We want to find the biaxial strain in the (11-20) plane at which AlGaB3N5 (R3m) has a minimum direct gap of 3.56 eV, give or take 0.03 eV. To do so, we run calculations with LDA in CP2K. The crystal structures used here had been relaxed beforehand with a different method, PBEsol. Only the following settings can be computed: -1.5, -0.75, 0, +0.75 and +1.5 %.

We begin at +1.5 %, which gives 3.07 eV.

The first run already used a setting at one end of the available range, and its result came out too low. That leaves only settings on one side to try, so the next run uses 0 %. It gives 3.45 eV.

The last two points, joined by a straight line, suggest about -0.43 %. So the next run is at -0.75 %, the nearest setting, with a result of 3.55 eV.

This result is within the tolerance, which brings the search to an end.